At which biaxial strain in the (001) plane does the minimum optical phonon frequency of Ti2MnFe (P4/mmm) reach 157 cm⁻¹, within 1 cm⁻¹? Calculations with PBE in the unnamed plane-wave code answer this. Only the settings 0, +0.75, +1.5 and +2.25 % are available for runs.

The search starts at +2.25 % with a result of 147 cm⁻¹.

The first run was made at an end of the range, and its value falls short of the target. This leaves settings on one side only, and +1.5 %, run next, gives 152 cm⁻¹.

Drawing a straight line through the last two runs puts the target at about +0.75 %. The run at +0.75 %, nearest to it, gives 156 cm⁻¹.

The tolerance is met, which completes the search after three runs.